### Selecting one of the films with (100) faces by its ionisation energy

The question here is which of 8 films with (100) faces has an ionisation energy of 6.006 eV, to within 0.080 eV. I calculated the ionisation energy of the candidates one after another with r2SCAN, using GPAW 26.7.0.

Earlier calculations provide the band gap for each of the candidates. These values are collected in the table below.

| candidate | crystal structure | film | band gap (eV) |
|---|---|---|---|
| TiGeO4(100) | I-4m2 | 5.6 Å | 2.647 |
| Tl2CdGeTe4(100) | I-42m | 8.3 Å | 1.241 |
| Ca3H2I4(100) | I4/mmm | 13.4 Å | 3.009 |
| Zn2CdSeS2(100) | I-4m2 | 9.9 Å | 2.170 |
| CdPb2S3(100) | Immm | 4.0 Å | 2.218 |
| ZrHfO4(100) | Cmmm | 6.8 Å | 4.583 |
| Cu2GeS3(100) | Imm2 | 9.4 Å | 0.395 |
| NaAlGe(100) | P4/nmm | 12.4 Å | 0.151 |

I chose candidates using a trend seen in earlier results for films with (100) faces: those with a larger band gap mostly also have a higher ionisation energy.

I began with TiGeO4(100) and found an ionisation energy of 7.013 eV. The result lies above the target, which calls for a smaller band gap. I took Tl2CdGeTe4(100), at 1.241 eV, and its calculation gave 5.579 eV. A linear estimate from the last two results places the target near a band gap of 1.660 eV. The nearest remaining candidate is Zn2CdSeS2(100), with 2.170 eV, which gave 6.025 eV. With this result inside the tolerance, I identified this crystal as the one sought.